A series of RPBE calculations with ABINIT 10.8.3 was used to identify the pressure at which the volume per atom of Li2Te (antifluorite) comes to 24.013 Å³, within 0.080 Å³. Calculations are available only at the following settings: 0, 0.5, 1 and 2 GPa.

At 1 GPa, the calculation gives 23.088 Å³. It is known that pressure lowers the volume per atom. As the value so far was too low, the search moved to 0 GPa, where the result was 23.981 Å³. This agrees with the target of 24.013 Å³ within the tolerance, and the search ends after two runs.